**Finding a crystal with a chosen mean nearest-neighbour distance among crystals of space group P-3m1**

We search 9 crystals of space group P-3m1 for a mean nearest-neighbour distance of 1.2333 Å, within 0.0200 Å. Each candidate needs its own calculation. These use PET-MAD-S 1.6+D3(BJ) in UPET.

The table below lists the candidates with their known mean atomic mass.

| candidate | mean atomic mass (u) |
|---|---|
| CdH2O2 | 29.28 |
| Cs3CdPb2F9 | 73.10 |
| WMoS4 | 68.01 |
| CaPb3I8 | 139.74 |
| Al2SeS | 41.25 |
| Rb4TiPtCl12 | 56.12 |
| Ca2PbF6 | 44.59 |
| Rb4TiPtF12 | 45.16 |
| Rb4TiPtBr12 | 85.76 |

The choice is guided by earlier results for crystals of space group P-3m1. In those, the mean atomic mass and the mean nearest-neighbour distance mostly increase together. A higher mean atomic mass therefore points to a larger mean nearest-neighbour distance.

The first candidate is Rb4TiPtCl12. Its mean nearest-neighbour distance comes out as 2.5886 Å. Too high. We move to a lower mean atomic mass and choose CdH2O2 (29.28 u). The result is 1.2316 Å. The value agrees with 1.2333 Å within the tolerance. So this crystal is the one we wanted.